Task: among 12 carbon interstitials, find one with a defect formation energy of −1.808 eV, within 0.200 eV. Method: MACE-MPA-0. Program: MACE. One candidate per run. Earlier calculations give the maximum shift of a host atom of each candidate. The table lists them.

\begin{tabular}{lrrr}
\hline
candidate & crystal structure & defect & max. shift of a host atom (Å) \\
\hline
CoNiB2 & Amm2 & C interstitial, cell of 25 atoms & 0.3 \\
GeSn & Fmmm & C interstitial, +3\% biaxial strain in the (001) plane, cell of 37 atoms & 0.4 \\
Si4Ge3C & P-43m & C interstitial, cell of 33 atoms & 0.7 \\
Ti3CN2 & P-3m1 & C interstitial, cell of 25 atoms & 0.6 \\
Hf4TiCN4 & R3m & C interstitial, cell of 31 atoms & 1.1 \\
ZnCdC2O6 & R-3 & C interstitial, cell of 41 atoms & 0.9 \\
MnGa4 & Im-3m & C interstitial, cell of 31 atoms & 0.2 \\
Fe2CoNiB2 & Fmm2 & C interstitial, cell of 37 atoms & 0.4 \\
SiO2 & P4\_2/mnm & C interstitial, cell of 25 atoms & 0.9 \\
ZrHf4N5 & R-3m & C interstitial, cell of 31 atoms & 1.2 \\
NiPdP & P-62m & C interstitial, cell of 28 atoms & 0.6 \\
Ti7WC4 & R3m & C interstitial, cell of 25 atoms & 0.1 \\
\hline
\end{tabular}

Among carbon interstitials, a larger maximum shift of a host atom mostly goes with a higher defect formation energy, according to earlier results. We use this to choose the next candidate.

Start with the C interstitial in Hf4TiCN4. The run gives 3.946 eV. Above the target. Next candidate: the C interstitial in GeSn, with a smaller maximum shift of a host atom of 0.4 Å. Result: 2.062 eV. Too high. So the next candidate has a smaller maximum shift of a host atom. This is the C interstitial in MnGa4, at 0.2 Å. Result: 2.533 eV. The result for the C interstitial in MnGa4 moved away from the target. This goes against the rule of thumb. So the maximum shift of a host atom is not all that counts. The search goes on. As the value is too high, the C interstitial in Ti7WC4 is calculated next, its maximum shift of a host atom being smaller at 0.1 Å. The result is −1.846 eV. It meets the target of −1.808 eV within the tolerance. The search stops after four runs.